We want to know at which pressure the lattice parameter a of BaO (rock salt) comes to 5.39 Å, give or take 0.01 Å. The calculations were done with PBEsol in Quantum ESPRESSO 7.5. I should say that runs are possible at 0, 1.5, 3 and 6 GPa and at nothing in between.

I started at 0 GPa, which gave 5.51 Å. Up to now the value is too high. It is known that pressure usually shortens the lattice parameters. Following that, the search moves on to 3 GPa, where the result is 5.45 Å. The linear estimate from the two latest runs is about 6.0 GPa. At 6 GPa, the nearest setting available, the result was 5.39 Å. This result is close enough to 5.39 Å, so no further runs are needed. The search took three runs in total.